Looking among crystals that contain aluminium for a given elastic constant C12

Among 16 crystals that contain aluminium, we look for one with an elastic constant C12 of 42 GPa, to within 5 GPa. Each candidate is calculated in turn with MACE-MPA-0, using MACE.

Earlier calculations give the volume per atom of each candidate, as listed below.

| candidate | structure | volume per atom (Å³) |
|---|---|---|
| Ti2AlCuO6 | R3 | 10.12 |
| Ti3AlRh4 | Im-3m | 14.56 |
| AlCuAg2 | P4/mmm | 15.57 |
| TiAlCoRh | P4mm | 13.38 |
| Al3Ga2Sb2As3 | R3m | 25.85 |
| AlFeBi2O6 | P4/mmm | 11.53 |
| AlAuS2 | P-3m1 | 17.55 |
| Al2SeO2 | I4/mmm | 12.45 |
| NbAlMo | P3m1 | 16.30 |
| Al2CS | P-4m2 | 15.30 |
| AlGa3Sb2As2 | R3m | 26.78 |
| NbAl5Ir2 | I4/mmm | 15.03 |
| Hf6AlSiC4 | P-6m2 | 14.93 |
| Mn2AlGaGe2 | P4mm | 14.85 |
| Al2RhRu | P4/mmm | 13.55 |
| AlCuO2 | R3m | 11.57 |

Earlier results for crystals that contain aluminium show that those with a larger volume per atom mostly have a lower elastic constant C12, and this guides the choice. We start with Mn2AlGaGe2, which gives 49 GPa. We are above the target, so we move to a larger volume per atom and take AlCuAg2 (15.57 Å³). The result is 88 GPa. Contrary to the rule of thumb, AlCuAg2 took us further from the target. The volume per atom alone does not decide the outcome, and we carry on. We are above the target, so we move to a larger volume per atom and take AlAuS2 (17.55 Å³). The result is 74 GPa. Since the value is too high, we pick a candidate with a larger volume per atom. That is Al3Ga2Sb2As3, at 25.85 Å³, which yields 40 GPa. So this is the crystal in question, and no further candidates need to be checked.